Here is how I looked for the biaxial strain in the (0001) plane that brings the strain normal to the plane of Al4Te2SeS (P3m1) to -1.8 %, within 0.2 %. All runs used PBE+D3(BJ) in VASP 6.6.1. The setup allows runs at -3, -1.5, +1.5 and +3 %, but not at any other setting.

I started at +1.5 %, which gave -0.9 %.

With the current value too high, and given that a crystal that is stretched in a plane usually gets thinner across it, the sensible next step was +3 %. It produced -1.9 %. With that, the target of -1.8 % is met within the tolerance, and the search is done.